**Screening crystals of space group Cm by band gap**

Our target is a band gap of 1.439 eV, with a tolerance of 0.100 eV, somewhere among 11 crystals of space group Cm. We calculate the candidates one by one with PBE+D3(BJ) in GPAW. The crystal structures were relaxed beforehand with PBE, a different method from the one used for these values.

The table below lists the mean atomic mass of each candidate, which is already known.

| candidate | mean atomic mass (u) |
|---|---|
| AlGa5Sb3P3 | 69 |
| In2SiGeO7 | 40 |
| Al3GaIn2N6 | 39 |
| AlGaO3 | 29 |
| In8SbP7 | 79 |
| GaInAs2 | 84 |
| GaAlN2 | 31 |
| Al3GaIn2P6 | 47 |
| Ga3Sn | 82 |
| AlGa3As3N | 59 |
| AlGa2InO6 | 38 |

Earlier results for crystals of space group Cm show that those with a higher mean atomic mass mostly have a smaller band gap. This guides which candidate to try next.

We start with AlGaO3, which gives 2.934 eV. The result is above the target. We move to a crystal with a higher mean atomic mass, Al3GaIn2P6 at 47 u, and obtain 1.481 eV. This is the crystal the search was looking for.